Screening crystals that contain nitrogen for a target band gap

Here is how I searched 14 crystals that contain nitrogen for a band gap of 0.7 eV, within 0.1 eV. The runs used HSE06 in VASP, one candidate at a time. I didn't relax the structures with the method used here. They had been relaxed with PBE beforehand. The table lists the mean atomic mass of each candidate. These values were known beforehand.

| candidate | structure | mean atomic mass (u) |
|---|---|---|
| Mn3SnN | P-4m2 | 59.5 |
| YScN2 | P4/mmm | 40.5 |
| ScAl2InN4 | P-42m | 33.7 |
| Si3N4 | P31c | 20.0 |
| GaInSbN | P3m1 | 80.1 |
| Ti3Sn3N8 | P-6 | 43.7 |
| TaNbN2 | P-6 | 75.5 |
| ZrHfN2 | P4/mmm | 74.4 |
| In5BN6 | Cm | 55.7 |
| Zr4SN4O | Cm | 46.9 |
| GaN | rock salt | 41.9 |
| SrTiN2 | P4/nmm | 40.9 |
| Hf3TiN4 | Pm-3m | 79.9 |
| In5AsP3N | Cm | 75.6 |

The choice follows a trend seen for crystals that contain nitrogen: where the mean atomic mass is higher, the band gap is mostly smaller. The first run was for GaN. It gave a band gap of 1.6 eV. That is too high, so I picked a crystal with a higher mean atomic mass: In5BN6, at 55.7 u. It gave 0.7 eV. That matches 0.7 eV within the tolerance. This is the one. It took two runs.